Target: a band gap of 0.74 eV for SrAlGeH (P3m1), within 0.01 eV. Setting varied: biaxial strain in the (0001) plane. Each run is calculated with PBE in GPAW. Runs are available only at the following settings: -1, 0, +1 and +2 %.

Starting at 0 %, the run returns 0.68 eV. The result lies below the target. To find the direction, a second run at +1 % is needed, and it gives 0.62 eV. Drawing a straight line through the last two results puts the target near −1.0 %. The next run uses −1 % and gives 0.75 eV. That lies within the tolerance, which ends the search.